### Screening crystals of space group I4/mmm that contain nitrogen for a target elastic constant C33

The question is which of 10 crystals of space group I4/mmm that contain nitrogen reaches an elastic constant C33 of 354.07 GPa, with a tolerance of 4.00 GPa. Candidates are calculated individually with SevenNet-l3i5 in SevenNet. The table lists the formation energy of each candidate, taken from earlier calculations.

```
candidate	formation energy (eV/atom)
Zr5CN4	-1.568
Sc2InN3	-1.185
Sc2GaN3	-1.302
Sc4AlN5	-1.741
Y2ScBN4	-0.722
Sc2AlN3	-1.604
Y2ScAlN4	-1.387
Sc4GaN5	-1.561
YSc2AlN4	-1.565
TiSn2N2O	-0.628
```

The candidates are crystals of space group I4/mmm that contain nitrogen. For such crystals of space group I4/mmm that contain nitrogen, earlier results link a higher formation energy with a lower elastic constant C33 in most cases. The choice relies on this link.

1. Starting with Sc4AlN5, the result is 372.55 GPa.
2. Since the value is above the target, a crystal with a higher formation energy is chosen next. This is Sc2AlN3 (-1.604 eV/atom), which gives 355.67 GPa.

With this result the target of 354.07 GPa is met, and the search stops after two runs.